## Effective electron mass across crystals of two elements: progress toward a match

Which of 11 crystals of two elements has an effective electron mass of 0.57 mₑ, within 0.01 mₑ? To answer this, we calculated the effective electron mass of the candidates one at a time, with LDA in PySCF 2.15.1. Structural relaxation had already been carried out with PBE+D3(BJ) before these values were calculated.

As a starting point, the minimum direct gap of each candidate, obtained in earlier calculations, is given in the table below.

| candidate | structure | minimum direct gap (eV) |
|---|---|---|
| SnS2 | P6_3mc | 1.31 |
| AuI | P4_2/ncm | 1.51 |
| Bi2S3 | Pnma | 1.13 |
| WSe2 | P6_3/mmc | 1.58 |
| MoS2 | R3m | 1.79 |
| CdI2 | P6_3mc | 2.18 |
| MoS2 | P6_3/mmc | 1.74 |
| Sb2Te3 | Pnma | 0.36 |
| HfS3 | P2_1/m | 1.04 |
| As2Se3 | C2/m | 0.55 |
| MoSe2 | P6_3/mmc | 1.48 |

The selection was guided by the trend seen earlier for crystals of two elements, in which a larger minimum direct gap mostly comes with a larger effective electron mass.

The first candidate was As2Se3, whose effective electron mass came out as 0.20 mₑ. With the value below the target, we moved to MoS2 (R3m), whose minimum direct gap of 1.79 eV is larger, and found 0.60 mₑ. A linear estimate from the latest two points places the target at a minimum direct gap of about 1.70 eV, and MoS2 (P6_3/mmc), whose minimum direct gap of 1.74 eV is closest among those left, gave 0.57 mₑ. The search therefore stopped with this crystal as the one being looked for.